The question addressed here is at which biaxial strain in the (0001) plane the volume per atom of ZnS (wurtzite) reaches 19.842 Å³, within 0.030 Å³, and calculations with VASP at the PBE level are used to answer it. It should be kept in mind that the available settings are limited to -1.5, -1, -0.5 and 0 %.

Starting at -1 %, one obtains 19.916 Å³. The result so far was too high, and since stretching a crystal usually gives it more volume, the next run used -1.5 %, which gave 19.773 Å³. No available setting satisfies the target of 19.842 Å³. The results for the adjacent settings -1.5 % and -1 % lie on either side of it without coming within the tolerance, and the nearer of them, -1.5 %, gives 19.773 Å³. Interpolating linearly between the two suggests that the target would be reached at about -1.26 %.